The search concerned 14 films that contain sodium. An ionisation energy of 3.82 eV, with a tolerance of 0.10 eV, was to be found, and the candidates were calculated one at a time at the PBE level with SIESTA. Structural relaxation had been performed with PBEsol before the calculations reported here.

For each candidate, the band gap was determined in earlier calculations. These values are listed in the following table.

| candidate | crystal structure | film | band gap (eV) |
|---|---|---|---|
| NaLaS2(110) | I4_1/amd | 8.1 Å | 2.376 |
| Na2Li2TeSe(11-20) | R3m | 9.4 Å | 2.423 |
| Na3Li3I2Cl4(110) | P2/m | 3.5 Å | 4.006 |
| NaS(11-20) | P6_3/mmc | 6.7 Å | 1.307 |
| Na2CdSnS4(001) | I-42m | 9.9 Å | 0.427 |
| NaSi2(001) | P4_132 | 6.4 Å | 0.223 |
| KNa2SbS4(001) | I-42m | 11.7 Å | 2.241 |
| Na4SnS4(001) | P-42_1c | 10.4 Å | 2.211 |
| Na3AlP2(001) | Ibam | 4.5 Å | 0.942 |
| NaLi2Sc3N3Cl3(010) | Cm | 15.0 Å | 2.952 |
| Na2Li3Br5(001) | – | 14 Å, Na at the surface | 5.178 |
| Na2PbO2(010) | P2_12_12_1 | 13.5 Å | 2.236 |
| NaVO3(001) | C2/c | 5.5 Å | 3.260 |
| NaNbO3(11-20) | R3c | 8.2 Å | 2.748 |

In earlier results for films that contain sodium, candidates with a larger band gap mostly showed a higher ionisation energy as well. The search is directed accordingly.

1. A first calculation for NaVO3(001) gave 7.07 eV.
2. The value exceeds the target. Accordingly, NaSi2(001), whose band gap is smaller at 0.223 eV, was calculated next and yielded 3.91 eV.

This crystal meets the tolerance and is recorded as the result of the search, which required two runs.